Which of 11 crystals of three elements has a maximum zone-centre phonon frequency without LO shift of 319.1 cm⁻¹, within 20.0 cm⁻¹? To find out, the maximum zone-centre phonon frequency without LO shift is calculated for one candidate at a time with SevenNet-l3i5 in SevenNet 0.13.0. The mean nearest-neighbour distance of every candidate is already known from earlier calculations, as the following table shows.

| candidate | structure | mean nearest-neighbour distance (Å) |
|---|---|---|
| NiPtSn2 | Pnnm | 2.656 |
| Ta2Mo3C5 | P-6m2 | 2.213 |
| GaAlSb2 | Pmc2_1 | 2.685 |
| ZrHfO4 | P-4m2 | 2.078 |
| In3As2P | Imm2 | 2.618 |
| Ti2NbN3 | P-3m1 | 2.140 |
| In4SeS5 | C2 | 2.597 |
| Ga2CO | R3m | 1.977 |
| Ni4Si3Ge | Pm | 2.303 |
| NbV3O8 | Cmmm | 1.956 |
| PdRuSi2 | Pmc2_1 | 2.427 |

In earlier results for crystals of three elements, a larger mean nearest-neighbour distance has mostly been accompanied by a lower maximum zone-centre phonon frequency without LO shift. We use this trend to decide which of the candidates to examine. For the first candidate, Ti2NbN3, the maximum zone-centre phonon frequency without LO shift is found to be 585.4 cm⁻¹. Since the value lies above the target, we turn to a crystal with a larger mean nearest-neighbour distance, namely In4SeS5 with 2.597 Å, and obtain 306.3 cm⁻¹. Because this result meets the target of 319.1 cm⁻¹ within the tolerance, this crystal is the one the search was after.